Search among crystals of four elements for a specified effective hole mass

Among 12 crystals of four elements, the one with an effective hole mass of 3.053 mₑ, within 0.100 mₑ, was sought. The effective hole mass was calculated for one candidate at a time at the PBEsol+D3 level with GPAW 26.7.0. The structures used here were obtained from a preceding relaxation with r2SCAN.

The minimum direct gap of each candidate, as known from earlier calculations, is listed in the following table.

| candidate | structure | minimum direct gap (eV) |
|---|---|---|
| Cs2AgSbCl6 | Fm-3m | 2.3 |
| AlAgSeS | I2_12_12_1 | 1.5 |
| Zn2PHO5 | P-1 | 3.4 |
| ZnBeSn2As4 | I-4 | 0.4 |
| Be2InCuS4 | I-42m | 1.5 |
| Zn2CdHgS4 | P3m1 | 0.6 |
| MgZn3Te2Se2 | P3m1 | 0.4 |
| Ga8GeSnO16 | P-1 | 2.2 |
| Zn2PHS5 | P-1 | 2.2 |
| Al3BAsP3 | Pmm2 | 0.8 |
| BeCd4Te3Se2 | Cm | 0.5 |
| ZnCdSeS | P3m1 | 0.7 |

Earlier results for crystals of four elements show that those with a larger minimum direct gap mostly have a larger effective hole mass. This trend was used to guide the choice of candidates.

A value of 0.985 mₑ was obtained for the first candidate, AlAgSeS.

A crystal with a larger minimum direct gap was required, since the result was too low. For Zn2PHO5, with 3.4 eV, the calculation yielded 2.977 mₑ.

This crystal is therefore the one that was sought, and the search was ended.